A target minimum direct gap among crystals of four elements

The search covers 12 crystals of four elements and seeks a minimum direct gap of 0.406 eV, within 0.100 eV. Each step is one r2SCAN+rVV10 calculation in VASP 6.6.1. Table: volume per atom for each candidate, from earlier calculations.

```
candidate           volume per atom (Å³)
SnPbSeS (Amm2)                     26.29
Ga3InSe3S (P3m1)                   24.86
NaScSn2O6 (P4/mmm)                 12.48
Al2GaAs2P (P3m1)                   21.86
Cd3Bi2S2Cl8 (C2/m)                 25.92
LuYGaN3 (Imm2)                     12.51
Ba2TaBiO6 (Pmm2)                   17.31
ZrHf3Te2Se6 (Pm)                   27.01
Ga4Tl4Se7S (Pm)                    27.09
Na2Cu2TeSe (P4mm)                  20.25
GaGeBi3Se7 (P3m1)                  26.32
Sc2AlInN4 (Cmmm)                   10.94
```

Guide: among crystals of four elements, earlier results link a larger volume per atom with a smaller minimum direct gap in most cases.

1. First candidate: NaScSn2O6, with 2.864 eV.
2. Too high, so next a crystal with a larger volume per atom: Ga4Tl4Se7S, at 27.09 Å³. It gives 0.461 eV.

This crystal meets the target 0.406 eV, and the search ends.